Target: a volume per atom of 26.90 Å³, within 0.40 Å³, among 14 crystals with the rock-salt structure that contain sulfur. Candidates are run one by one with PBE in VASP. Already available for all candidates is the mean atomic mass:

| candidate | mean atomic mass (u) |
|---|---|
| ErS | 99.7 |
| AgS | 70.0 |
| ZnS | 48.7 |
| TmS | 100.5 |
| YS | 60.5 |
| PbS | 119.6 |
| MgS | 28.2 |
| BaS | 84.7 |
| ZrS | 61.6 |
| SnS | 75.4 |
| SbS | 76.9 |
| ScS | 38.5 |
| BeS | 20.5 |
| CaS | 36.1 |

Guide for crystals with the rock-salt structure that contain sulfur, from earlier results: a higher mean atomic mass mostly comes with a larger volume per atom. First: ZrS, with a volume per atom of 17.85 Å³. Too low, so next is PbS, with its higher mean atomic mass (119.6 u). It comes out at 27.07 Å³. This is the crystal that was sought, and the search ends.